**NbReSe2S2 (P-6m2): strain along [1-100] under uniaxial stress required for a specified density**

This search looks for the strain along [1-100] under uniaxial stress that brings the density of NbReSe2S2 (P-6m2) to 6.94 g/cm³, to within 0.01 g/cm³, using rev-vdW-DF2 calculations in VASP. Only the settings -2, -1, 0, +1 and +2 % are supported for runs.

Starting at +1 %, the run returns 6.97 g/cm³. The current value is too high. Since stretching a crystal usually lowers its density, the next run uses +2 %, which gives 6.94 g/cm³. With this result inside the tolerance, the workflow finishes after two runs.